Out of 13 crystals with the wurtzite structure, one with a band gap of 1.7 eV is wanted, within 0.3 eV. The band gap of each candidate is calculated separately, with r2SCAN+D4 in VASP. The calculations were performed on crystal structures previously relaxed with PBEsol. The table below lists the mean atomic mass of each candidate, which is already known.

```
candidate  mean atomic mass (u)
HgSe                        140
CdO                          64
MgO                          20
ZnSe                         72
AuCl                        116
BeO                          13
CuCl                         49
HgTe                        164
ZnO                          41
InAs                         95
LiCl                         21
CdSe                         96
AgCl                         72
```

Among crystals with the wurtzite structure, a higher mean atomic mass has mostly gone together with a smaller band gap in earlier results, and the search uses this to choose the next candidate. First, MgO is calculated, giving 4.1 eV. The result is above the target. We therefore move to a crystal with a higher mean atomic mass, namely ZnSe (72 u), which gives 2.0 eV. With this result, the search for a crystal near 1.7 eV is complete.